One of 11 crystals that contain aluminium is to be identified whose band gap comes to 1.460 eV, within 0.050 eV. The candidates are calculated in turn with RS-DDH in VASP 6.6.1. The crystal structures had previously been relaxed with r2SCAN.

The candidates are listed below with their mean atomic mass, which is known beforehand.

| candidate | structure | mean atomic mass (u) |
|---|---|---|
| InAlN2 | Pmn2_1 | 42.45 |
| AlGeP | P3m1 | 43.53 |
| AlP | P4_2/mnm | 28.98 |
| AlAs | P4_2/mnm | 50.95 |
| AlInP2 | Pmn2_1 | 50.94 |
| InAlSb2 | Pmn2_1 | 96.33 |
| Al3As2P | I-4m2 | 43.63 |
| AlSiP | P3m1 | 28.68 |
| AlN | P4_2/mnm | 20.49 |
| AlIn2AsP2 | I-4m2 | 65.58 |
| Al3SbAs2 | I-4m2 | 58.76 |

Within crystals that contain aluminium, those with a higher mean atomic mass have in earlier results mostly shown a smaller band gap. The next candidate is chosen with this in mind.

The search begins with Al3SbAs2. Its band gap is 1.712 eV. Being above the target, the result points to a crystal with a higher mean atomic mass. For AlIn2AsP2, with 65.58 u, the calculation gives 1.446 eV. Since this crystal matches the target of 1.460 eV, the search concludes with it.